Which of 8 crystals that contain oxygen has a band gap of 1.73 eV, within 0.10 eV? The band gap is calculated with PBE in SIESTA, one candidate at a time.

Earlier calculations already give the formation energy of each candidate:

```
candidate            formation energy (eV/atom)
AlGa3In4O12 (R3)                        -1.7901
Sc2AlInO6 (Cm)                          -2.9169
AsPO4 (Cmcm)                            -1.5362
CdSiO3 (Cm)                             -1.7150
Mg3ZnO4 (Imma)                          -2.4125
Hg2Ir2O7 (Fd-3m)                        -0.8470
NaLuO2 (I4_1/amd)                       -2.8235
Y4HfTi2SnO14 (C2/m)                     -3.2307
```

Earlier results for crystals that contain oxygen show that those with a higher formation energy mostly have a smaller band gap, which helps guide the choice. For the first candidate, Y4HfTi2SnO14, the calculated band gap is 2.98 eV. The result is above the target. Moving to a higher formation energy, we try Mg3ZnO4 (-2.4125 eV/atom), which gives 2.49 eV. Above target. Next is CdSiO3, chosen for its higher formation energy (-1.7150 eV/atom), and it gives 0.00 eV. That is too low, so a crystal with a lower formation energy is next: AlGa3In4O12, whose formation energy is -1.7901 eV/atom. It gives 1.67 eV. This is the crystal we were looking for, found after four runs.